The task was to find the pressure at which the volume per atom of Co3RuSi8 (C2/m) reached 12.948 Å³, within 0.020 Å³. This was answered with calculations using PBEsol in Quantum ESPRESSO. Runs could be carried out only at 0, 1.5, 3, 4.5 and 6 GPa.

The search began with a run at 0 GPa and a result of 13.043 Å³. The value at that point was too high. Since pressure lowers the volume per atom, the next run used 3 GPa, which gave 12.848 Å³. A linear estimate from the last two runs put the target at about 1.5 GPa, so we ran at 1.5 GPa, the closest setting available. It gave 12.946 Å³. That result was close enough to 12.948 Å³, so the search stopped after three runs.